**Biaxial strain in the (100) plane as a control on the effective hole mass of SbSBr (Pnma)**

For SbSBr (Pnma), the question is which biaxial strain in the (100) plane yields an effective hole mass of 0.65 mₑ within 0.01 mₑ. Calculations with PBE+D3(BJ), carried out in VASP 6.6.1, provide the answer. No settings other than -1.2, 0, +1.2 and +2.4 % were considered in the runs.

We begin at +2.4 %, where the calculation yields 0.83 mₑ. With the extreme setting already giving too high a value, the search can only proceed in one direction. The next run therefore uses 0 %, and the value it gives is 0.69 mₑ. A linear estimate from the last two results places the target near -0.7 %. We therefore run at -1.2 %, the closest available setting, and obtain 0.65 mₑ. With the result now inside the tolerance, the search ends. It required three runs in all.